This section locates, by PBEsol calculations in Quantum ESPRESSO 7.5, the share of Mg replaced by Ca for which the formation energy of Mg3CdI2N2 (Cmm2) equals −0.88 eV/atom within 0.02 eV/atom. Calculations are available only at 0, 33.3, 66.7 and 100 %.

We begin at 33.3 %, which gives −0.68 eV/atom. With the value too high and only one point available, the direction is unclear. A second run at 100 % gives −0.88 eV/atom. This value falls within the tolerance, and no further runs are needed.